A search among crystals that contain aluminium for a chosen Young's modulus

Using PBEsol in VASP, I calculated the Young's modulus for one candidate at a time, to find which of 11 crystals that contain aluminium reaches 375 GPa within 8 GPa.

Earlier calculations provide the formation energy for all of the candidates, which I list here.

```
candidate,structure,formation energy (eV/atom)
Al3SbAsP,C222_1,-0.3309
Al4PN3,Cm,-1.0077
Sc2Al3InN6,P-3m1,-1.2776
YbYAl2O6,P-3m1,-3.4033
Al4AsP3,I-42m,-0.5368
AlPSe4,I-4,-0.3528
Ti3AlCu2,P4/mmm,-0.1840
Al3GaBiAs3,R3m,-0.2181
Al2NiCu,Heusler,-0.4592
TaAl3Ru2,P4mm,-0.5350
Al4Sb3As,Amm2,-0.1642
```

For crystals that contain aluminium, earlier results indicate that the Young's modulus is mostly lower where the formation energy is higher. The choice of candidates followed this.

The first calculation, for Ti3AlCu2, gave 144 GPa. Since this falls short of the target, I turned to a crystal with a lower formation energy, namely Sc2Al3InN6 (-1.2776 eV/atom), and obtained 372 GPa. This crystal is therefore the one sought, found after two runs.